Out of 16 crystals that contain lutetium, we look for a crystal whose maximum zone-centre phonon frequency without LO shift comes to 434 cm⁻¹, allowing 30 cm⁻¹. Its maximum zone-centre phonon frequency without LO shift is computed candidate by candidate with PBEsol in CP2K 2026.2. For each candidate, the mean atomic mass is known in advance, as shown in the following table.

| candidate | structure | mean atomic mass (u) |
|---|---|---|
| Lu2AgGe2 | P4/mbm | 120.6 |
| LuVO4 | I4_1/amd | 48.3 |
| LuTaO4 | P-4m2 | 70.0 |
| Lu2AlGaS5O | Cm | 62.3 |
| LuYO3 | P3m1 | 62.4 |
| LuAl2 | cubic Laves | 76.3 |
| LuH2 | fluorite | 59.0 |
| LuBi | rock salt | 192.0 |
| LuScV2O8 | I-4m2 | 37.5 |
| LaLuO3 | P3m1 | 72.4 |
| LaLuO3 | P-6m2 | 72.4 |
| LuHf | WC type | 176.7 |
| LuScTa2O8 | I-4m2 | 59.2 |
| Lu2SnTe | I-42d | 149.1 |
| LuPdSb | half-Heusler | 134.4 |
| LuAl3 | Cu3Au type | 64.0 |

Earlier results for crystals that contain lutetium show that those with a higher mean atomic mass mostly have a lower maximum zone-centre phonon frequency without LO shift. This trend guides the choice of which candidate to try next.

1. Our first calculation is for Lu2SnTe, and it returns a maximum zone-centre phonon frequency without LO shift of 163 cm⁻¹.
2. Being below the target, the result points toward a lower mean atomic mass, so we calculate Lu2AgGe2 (120.6 u) and find 231 cm⁻¹.
3. Because the last value is too low, the next candidate should have a lower mean atomic mass. LaLuO3 (P3m1), at 72.4 u, is chosen and yields 529 cm⁻¹.
4. If the last two results are joined by a straight line, the target falls at a mean atomic mass of about 87.8 u. The nearest candidate still available is LuAl2, at 76.3 u, with a result of 428 cm⁻¹.

This is within the tolerance around the target of 434 cm⁻¹, so the crystal sought has been found.